Setting the bulk modulus of In2AsP (Pmn2_1) by adjusting the share of In replaced by Ga

The bulk modulus of In2AsP (Pmn2_1) should come to 59.66 GPa, within 0.80 GPa. Runs with PBEsol in the unnamed code search for the share of In replaced by Ga that gives it. The only available settings are 0, 25, 50, 75 and 100 %.

The first run, at 75 %, gives 71.82 GPa. This is above the target. With a single run the direction is unclear, so 50 % is tried next: 67.89 GPa. Still short of the target, the search goes further to 25 %: 62.47 GPa. The step helped but was too small, so 0 % is tried next and gives 59.99 GPa. This is within tolerance of the target, so the search ends.